Identifying a crystal with a set maximum zone-centre phonon frequency without LO shift among crystals of four elements

Among 9 crystals of four elements, we search for one with a maximum zone-centre phonon frequency without LO shift of 854.29 cm⁻¹ within 20.00 cm⁻¹. Candidates are computed one by one using CHGNet 0.3.0+D3(BJ) in the chgnet package. As a starting point, the table below gives the mean nearest-neighbour distance of each candidate from earlier calculations.

```
candidate,mean nearest-neighbour distance (Å)
Li2TaAsO6 (R3),1.91
H4CN2O (P-42_1m),1.08
Ca2ScNbO6 (I4/m),2.10
ZnCu2GeSe4 (I-42m),2.39
Sc3Ga3WO12 (R3),1.95
Al4Te2SeS (P3m1),2.51
Hf2TiVO8 (Cm),1.90
Ca2ScPO6 (I4/m),1.91
ZrHfMo2O8 (P2/m),2.17
```

Guided by earlier results for crystals of four elements, in which a larger mean nearest-neighbour distance mostly accompanies a lower maximum zone-centre phonon frequency without LO shift, the search picks candidates accordingly.

Starting with ZnCu2GeSe4 yields 195.65 cm⁻¹. A smaller mean nearest-neighbour distance is needed, and Ca2ScNbO6 (2.10 Å) is calculated next, returning 852.95 cm⁻¹. This crystal is the one sought, and the search ends after two runs.